Among 9 crystals that contain oxygen, the workflow seeks one with a band gap within 0.1 eV of 3.1 eV, calculating the band gap with revPBE+D3(BJ) in GPAW for one candidate at a time. All calculations use structures relaxed earlier with PBE.

The mean atomic mass of each candidate is already known:

```
candidate	structure	mean atomic mass (u)
Sn2Sb2O7	Fd-3m	53.90
Sn2BiSbO7	Imma	61.83
NaLi6BiO6	R-3m	26.40
Si2GeSnO8	Pm	31.29
BeO	wurtzite	12.51
In2O	Pn-3m	81.88
MgZnCd2O4	Pm	47.31
Ag2O	Pn-3m	77.25
SiSn2CO8	C2	33.79
```

Earlier results for crystals that contain oxygen indicate that those with a higher mean atomic mass mostly have a smaller band gap, and the search uses this.

The search starts with MgZnCd2O4, whose band gap comes out as 0.6 eV. Too low. A candidate with a lower mean atomic mass is next, NaLi6BiO6 (26.40 u), which gives 1.5 eV. Since the value is too low, the next candidate is BeO, whose mean atomic mass is lower (12.51 u). Result: 7.4 eV. The search ended without a match. Based on the results so far and the search rule, the wanted crystal should have a mean atomic mass between 12.51 u and 26.40 u, but no untried candidate falls in that range. The closest result was that of NaLi6BiO6, at 1.5 eV.